### Finding the biaxial strain in the (110) plane that gives MgZnCu6 (P4/mmm) a chosen density

The question is which biaxial strain in the (110) plane brings the density of MgZnCu6 (P4/mmm) to 7.77 g/cm³, within 0.02 g/cm³. Calculations with r2SCAN in VASP answer it. Runs are possible only at -1.6, -0.8, 0, +0.8 and +1.6 %.

At 0 %, the first result is 7.85 g/cm³. The value so far is too high. It is known that stretching a crystal usually lowers its density. This points to +1.6 %. The run there gave 7.70 g/cm³. Fitting a straight line to the last two points puts the target at about +0.85 %. The run at +0.8 %, the nearest option, gives 7.78 g/cm³. This is within the tolerance. The search ends.